Among 14 crystals of space group Fm-3m that contain oxygen, we want one whose volume per atom comes to 14.755 Å³, within 0.080 Å³. The calculations use LAK in VASP, one candidate at a time.

Before we start, the table shows the known mean atomic mass of every candidate.

```
candidate,mean atomic mass (u)
Sr2FeSnO6,44.58
Ca2TiPbO6,43.12
Ba2WMoO6,65.04
Ca2ZrSnO6,38.61
Ca2TiSnO6,34.27
Sr2MgTeO6,42.31
WMoO6,46.97
Sr2GaBiO6,54.99
Ba2TiPbO6,62.57
Sr2TiPbO6,52.63
NaNdZr2O6,44.57
Sr2HfPbO6,65.69
La2ScInO6,53.36
K2TaNbO6,44.80
```

To choose well, we use what earlier results show for crystals of space group Fm-3m that contain oxygen, namely that a higher mean atomic mass mostly comes with a larger volume per atom.

Our first candidate, Sr2GaBiO6, gives 13.427 Å³. Too low. So we look for a higher mean atomic mass and choose Sr2HfPbO6, at 65.69 u. Its result is 14.768 Å³. This is the one we were after, with the target of 14.755 Å³ met, and the search ends after two runs.